The target is a density of 3.1 g/cm³, within 0.1 g/cm³. There are 12 crystals that contain magnesium to choose from. Candidates are calculated one by one, using LAK in VASP 6.6.1. The mean atomic mass is already available for all candidates. The table gives it.

| candidate | structure | mean atomic mass (u) |
|---|---|---|
| MgPdSb | half-Heusler | 84.16 |
| MgIn | P4/mmm | 69.56 |
| MgZn3O4 | Pmm2 | 35.56 |
| Mg2Pb | CdI2 type | 85.27 |
| Sr2MgSi2O7 | P-42_1m | 30.64 |
| MgS | rock salt | 28.18 |
| Mg3CdO4 | Pm-3m | 31.17 |
| CaMgF4 | I4_1md | 23.40 |
| MgHgTeSe | R3m | 107.87 |
| MgSiN2 | R3m | 20.10 |
| Mg4SeO3 | Pm-3m | 28.02 |
| MgMn | CsCl type | 39.62 |

For crystals that contain magnesium, earlier results link two properties. When the mean atomic mass is higher, the density is mostly higher. The search follows this trend.

First comes Mg3CdO4. Its result is 4.8 g/cm³. That is too high. So the next crystal should have a lower mean atomic mass. The choice is MgSiN2, with a mean atomic mass of 20.10 u. It gives 3.1 g/cm³. The search ends here. This crystal is the one sought.